Using HSE06 in VASP 6.6.1, we calculate the minimum direct gap of 10 crystals of space group P3m1 that contain sulfur one by one until a value of 1.332 eV, within 0.060 eV, is found. All structures used here were relaxed beforehand with PBE. Below, each candidate is listed with its known mean atomic mass.

| candidate | mean atomic mass (u) |
|---|---|
| Zn2HgTe2S | 103.10 |
| ZnSn2S3 | 66.50 |
| ZnHg2S3 | 93.79 |
| MgHgS2 | 72.25 |
| Cd3SnSe2S2 | 84.75 |
| Cd4Hg2Te5S | 126.74 |
| Cd2HgTe2S | 118.78 |
| ZnHgS2 | 82.52 |
| Cd3HgSe2S2 | 94.99 |
| LaAgSO | 73.71 |

Earlier results for crystals of space group P3m1 that contain sulfur link a higher mean atomic mass to a smaller minimum direct gap in most cases, and the candidates are chosen accordingly. For ZnHg2S3, the first candidate, the minimum direct gap comes out as 0.951 eV. Since the result falls short of the target, the next candidate has a lower mean atomic mass. This is ZnHgS2 (82.52 u), which gives 1.368 eV. This matches the target of 1.332 eV, so the search ends with this crystal.